The question is which of 13 crystals that contain aluminium has a formation energy of −0.21 eV/atom, within 0.04 eV/atom. The formation energy is calculated with PET-MAD-S 1.6 in UPET 0.3.1, one candidate at a time.

For each candidate the mean nearest-neighbour distance is known from earlier calculations and appears in the following table.

```
candidate           mean nearest-neighbour distance (Å)
AlGa3Sb4 (P-4m2)                                  2.662
Al2GaAs3 (P3m1)                                   2.456
ZrAl3 (Cu3Au type)                                2.896
CaAl2Ge2 (P-3m1)                                  2.637
AlInSe3 (R32)                                     2.599
AlGa3As2P2 (R3m)                                  2.391
Al5AgWMo (P4/mmm)                                 2.715
Zr2TiAl (P4/mmm)                                  2.997
Al6BAs6P (Imm2)                                   2.382
AlIn2Sb2As (Imm2)                                 2.617
Al4GaInN6 (Pm)                                    1.910
Al3InN4 (P3m1)                                    1.913
Al3GaSb3As (R3m)                                  2.569
```

Since earlier results for crystals that contain aluminium mostly pair a larger mean nearest-neighbour distance with a higher formation energy, the search is steered accordingly.

For AlGa3As2P2, the first candidate, the formation energy comes out as −0.52 eV/atom. This result is too low, so a crystal with a larger mean nearest-neighbour distance is taken next: AlGa3Sb4, with a mean nearest-neighbour distance of 2.662 Å. It gives −0.24 eV/atom. The result meets the target of −0.21 eV/atom within the tolerance, so this is the crystal sought.